Among 10 crystals that contain aluminium, we are looking for a density of 7.77 g/cm³, within 0.20 g/cm³, calculating one candidate after another with PBE in VASP 6.6.1.

The mean atomic mass is already known for every candidate and is listed below.

```json
[
  {"candidate": "PrAl3Mo2 (P222_1)", "mean atomic mass (u)": 68.96},
  {"candidate": "Al3Au (I4/mmm)", "mean atomic mass (u)": 69.48},
  {"candidate": "Al4Ni (P-6m2)", "mean atomic mass (u)": 33.32},
  {"candidate": "AlN (Pmmm)", "mean atomic mass (u)": 20.49},
  {"candidate": "TiAl5 (I4/mmm)", "mean atomic mass (u)": 30.46},
  {"candidate": "Al2InN3 (Pmmm)", "mean atomic mass (u)": 35.13},
  {"candidate": "Ti3Al (R-3m)", "mean atomic mass (u)": 42.65},
  {"candidate": "Al3BAs4 (I-42m)", "mean atomic mass (u)": 48.93},
  {"candidate": "Al2GaN3 (Cmc2_1)", "mean atomic mass (u)": 27.62},
  {"candidate": "Lu2AlN3 (Cmmm)", "mean atomic mass (u)": 69.82}
]
```

For crystals that contain aluminium, past results suggest that a higher density usually comes with a higher mean atomic mass. We pick candidates with that in mind.

Starting with Al2GaN3, we get a density of 4.17 g/cm³. The value is too low, so we went for PrAl3Mo2, which has a higher mean atomic mass of 68.96 u. It gives 6.07 g/cm³. To bring the value up to the target, we chose a crystal with a higher mean atomic mass, namely Lu2AlN3 at 69.82 u. The result is 7.64 g/cm³. So this is the crystal we were looking for, and the search ends after three runs.